## The biaxial strain in the (0001) plane at which WS2 (P6_3/mmc) reaches a target mean nearest-neighbour distance

We determine the biaxial strain in the (0001) plane for which the mean nearest-neighbour distance of WS2 (P6_3/mmc) equals 2.395 Å within 0.001 Å, and we do so by running PBE+D3(BJ) calculations in VASP 6.6.1. We can only run the calculations at -3, -2, -1 and 0 %.

The first run, at 0 %, gives 2.407 Å. So far the result is too high. We know that stretching a crystal usually moves its atoms apart. This points to −2 %, which yields 2.395 Å. This meets the target of 2.395 Å within the tolerance, and the search finishes after two runs.